The share of Ti replaced by Hf at which TiC (rock salt) attains a given product of resistivity and mean free path

At what share of Ti replaced by Hf does the product of resistivity and mean free path of TiC (rock salt) come to 24.74 ×10⁻¹⁶ Ω m², within 0.20 ×10⁻¹⁶ Ω m²? This is settled by calculations with PBEsol in VASP 6.6.1. No settings other than 0, 33.3, 66.7 and 100 % were accessible to the calculations.

At 100 %, the first run yields 27.29 ×10⁻¹⁶ Ω m².

The first run, at the extreme end of the available settings, gives a value above the target, so only the settings on one side remain. The next is 66.7 %, which gives 26.03 ×10⁻¹⁶ Ω m².

By a linear estimate from the last two runs, the target lies at about 33 %. The nearest setting, 33.3 %, yields 24.86 ×10⁻¹⁶ Ω m².

This falls within the tolerance, which concludes the search.